### Matching a desired band gap among crystals of space group R3m

One of 11 crystals of space group R3m is wanted with a band gap of 4.2 eV, within 0.1 eV. Candidates are calculated one at a time with evGW@r2SCAN, using VASP. All values refer to crystal structures that were relaxed beforehand with r2SCAN.

The following table gives the known mean atomic mass for every candidate.

| candidate | mean atomic mass (u) |
|---|---|
| LiGaO2 | 27.2 |
| LiAlO2 | 16.5 |
| AlHgAsSe | 95.4 |
| AlCdAsSe | 73.3 |
| MgZnO2 | 30.4 |
| Si3Ge | 39.2 |
| ZnAlAsSe | 61.6 |
| MgZnS2 | 38.5 |
| MgZnSe2 | 61.9 |
| Si3Sn | 50.7 |
| K2TaNbO6 | 44.8 |

In earlier calculations on crystals of space group R3m, a higher mean atomic mass has mostly been accompanied by a smaller band gap, which gives the search a sensible direction.

The first candidate is ZnAlAsSe, and its band gap comes out at 2.9 eV. Since the value is below the target, the search moves to a crystal with a lower mean atomic mass, namely K2TaNbO6 (44.8 u), which gives 4.1 eV. The result sits close enough to the target to settle the matter, and the search ends with this crystal after two runs.